# Lattice parameter a across crystals of the Cu3Au type that contain tungsten: locating a wanted value

This search goes through 8 crystals of the Cu3Au type that contain tungsten to find one whose lattice parameter a is 3.90 Å, within 0.01 Å. Candidates are run one at a time with PBE in Quantum ESPRESSO 7.5.

The table below lists the mean atomic mass of each candidate, which is already known.

| candidate | mean atomic mass (u) |
|---|---|
| CoW3 | 152.61 |
| NiW3 | 152.55 |
| PtW3 | 186.65 |
| NbW3 | 161.11 |
| Ru3W | 121.76 |
| AgW3 | 164.85 |
| Co3W | 90.16 |
| W3Mo | 161.87 |

Among crystals of the Cu3Au type that contain tungsten, a higher mean atomic mass has mostly gone with a larger lattice parameter a in earlier results, and the search uses this to choose the next candidate.

For the first candidate, W3Mo, the calculation gives 4.03 Å. Since the value is too high, we pick Ru3W, whose mean atomic mass is lower at 121.76 u. The calculation gives 3.86 Å. Since the value is too low, we pick NiW3, whose mean atomic mass is higher at 152.55 u. The calculation gives 3.90 Å. Since this matches 3.90 Å within the tolerance, the search ends with this crystal.